Choosing among crystals of space group Cmmm by their maximum zone-centre phonon frequencies without LO shift

We search 13 crystals of space group Cmmm for a maximum zone-centre phonon frequency without LO shift of 645.23 cm⁻¹, allowing 20.00 cm⁻¹. The candidates are calculated one after another with PET-OMat-S, using UPET. The bulk modulus of the candidates, from earlier calculations, is as follows.

| candidate | bulk modulus (GPa) |
|---|---|
| YRh2ReSi2 | 181 |
| VNi3Si8 | 134 |
| Hf3VO8 | 256 |
| MgTa2O6 | 176 |
| YScGaN3 | 161 |
| YSc2InN4 | 168 |
| MnFe2Co | 162 |
| W3MoO12 | 213 |
| TiNi2PtSi8 | 131 |
| V3Mn | 192 |
| BaZrInSi2 | 53 |
| TiCrN | 205 |
| TiNi2PdSi8 | 125 |

The choice is guided by earlier results for crystals of space group Cmmm, in which a higher bulk modulus mostly comes with a higher maximum zone-centre phonon frequency without LO shift. The first candidate is YRh2ReSi2, with a maximum zone-centre phonon frequency without LO shift of 436.90 cm⁻¹. Since the value is too low, we choose W3MoO12, whose bulk modulus is higher, at 213 GPa. Its result is 975.34 cm⁻¹. The linear estimate from the last two results is a bulk modulus of about 193 GPa. Of the crystals left, V3Mn, at 192 GPa, is nearest, and it gives 266.83 cm⁻¹. A straight line through the last two results puts the target at a bulk modulus of about 203 GPa. Among the remaining candidates, TiCrN comes nearest, with 205 GPa, and gives 655.58 cm⁻¹. With 655.58 cm⁻¹, TiCrN meets the target. In all, four runs were needed.